### Selecting among point defects in crystals that contain magnesium by maximum gap near the Fermi level

The search covers 10 point defects in crystals that contain magnesium, looking for a maximum gap near the Fermi level of 2.18 eV with a tolerance of 0.06 eV. Each candidate is calculated separately with r2SCAN in VASP. Earlier calculations provide the distance to the site's neighbours of all candidates, as summarized below.

```
candidate   crystal structure                      defect  mean distance to neighbours (Å)
MgO                  wurtzite                     6.25% N                           2.0504
Mg2Si            antifluorite  Sn-doped, cell of 48 atoms                           2.8448
RbMgBO3              P6_3/mmc  Ge-doped, cell of 36 atoms                           1.7785
Mg2InAgTe4              I-42m  Ge-doped, cell of 32 atoms                           2.7610
MgZn2CdS4                P3m1  In-doped, cell of 32 atoms                           2.5848
MgZn2CdO4                 R3m  Sn-doped, cell of 32 atoms                           2.1829
MgCr2O4              I4_1/amd  Bi-doped, cell of 28 atoms                           2.1816
MgCd2S3                P6_3mc  Hg-doped, cell of 36 atoms                           2.5625
Mg2Cd2Te3S               Pmm2  In-doped, cell of 32 atoms                           2.9154
MgZnO2                 P4/mmm  Al-doped, cell of 32 atoms                           1.9850
```

For point defects in crystals that contain magnesium, earlier results link a larger distance to the site's neighbours with a smaller maximum gap near the Fermi level in most cases, which indicates where to look next. First, Sn-doped MgZn2CdO4 is calculated, giving a maximum gap near the Fermi level of 0.95 eV. The next candidate, Ge-doped RbMgBO3, has a smaller distance to the site's neighbours of 1.7785 Å, chosen because the last result was too low. Its result is 2.58 eV. A straight line through the last two results puts the target at a distance to the site's neighbours of about 1.8777 Å. Of the remaining candidates, Al-doped MgZnO2 comes nearest with 1.9850 Å and gives 2.17 eV. This crystal meets the target of 2.18 eV, so the search ends after three runs.